## Matching a target density of states near the Fermi level across crystals that contain vanadium

We search 12 crystals that contain vanadium for a density of states near the Fermi level of 0.29 states/eV per atom within 0.04 states/eV per atom, calculating each candidate separately with PBEsol in GPAW.

Earlier calculations give the mean nearest-neighbour distance of each candidate, listed below.

| candidate | mean nearest-neighbour distance (Å) |
|---|---|
| Ta2NbV2C5 (Immm) | 2.152 |
| Ta2VOs (Heusler) | 2.717 |
| RbVO2 (P4/mmm) | 2.410 |
| V2CrFe (P4/mmm) | 2.470 |
| TaVRu2 (P4/mmm) | 2.603 |
| V2SiGe (Pmc2_1) | 2.443 |
| VSi2SnC2 (P3m1) | 2.042 |
| VAlC2 (P3m1) | 1.965 |
| VRu (CsCl type) | 2.576 |
| V2Al (I4/mmm) | 2.555 |
| V3Pt (Pm-3n) | 2.453 |
| ScVInC (P-6m2) | 2.334 |

In earlier results, crystals that contain vanadium whose mean nearest-neighbour distance is larger mostly show a density of states near the Fermi level that is higher. The choice of candidates relies on this. The first candidate is V2SiGe, with a density of states near the Fermi level of 1.06 states/eV per atom. Since the value is too high, we move to a smaller mean nearest-neighbour distance and calculate VAlC2 (1.965 Å), which yields 0.27 states/eV per atom. The result falls within the tolerance of the target, so this crystal is the one sought, found after two runs.